The aim was to find the biaxial strain in the (001) plane at which InPd5As (P4/mmm) attained an in-plane stress of 2.811 GPa within 0.600 GPa. Calculations were performed with PET-MAD-S 1.6 in UPET 0.3.1. Only the settings -3, -1.5, +1.5 and +3 % were available for the calculations.

At -3 %, the initial run resulted in -7.441 GPa. The next step followed from the fact that more stretching needs more tensile stress. Given that the value so far was too low, +1.5 % was evaluated and produced 2.734 GPa. The target of 2.811 GPa was thus met within the tolerance, and no further runs were made.